### Determination of the strain along [1-100] under uniaxial stress that sets the effective hole mass of Sc2Ge2Te5 (P-3m1)

Calculations with optB86b-vdW in VASP 6.6.1 determine which strain along [1-100] under uniaxial stress brings the effective hole mass of Sc2Ge2Te5 (P-3m1) to 0.651 mₑ, within 0.010 mₑ. The geometries had been relaxed with rVV10 before the present calculations. The available settings are restricted to 0, +1, +2 and +3 %.

The first run, at 0 %, gives 0.796 mₑ. The first run used the outermost setting and gave a value that is too high. Only settings on one side remain, so the next run uses +1 %. It gives 0.701 mₑ. The value approached the target but did not reach it. The next setting, +2 %, lies further on and gives 0.652 mₑ. The value is within the tolerance. The search ends.

The table that follows summarizes every run, in the order in which it was made.

```
strain (%),hole mass (mₑ)
0,0.796
1,0.701
2,0.652
```